**Control of the density of YNiSb (half-Heusler) through the pressure**

This section determines the pressure at which YNiSb (half-Heusler) has a density of 7.42 g/cm³, to within 0.01 g/cm³, using PBEsol calculations in SIESTA. I could run the calculations only at the following settings: 0, 1.5, 3 and 4.5 GPa.

The starting point was 0 GPa, where the value came out as 7.22 g/cm³. It is known that pressure raises the density. Because the current value was too low, this pointed to 3 GPa as the next setting, and the run there gave 7.42 g/cm³. This falls within the tolerance, and the search was complete.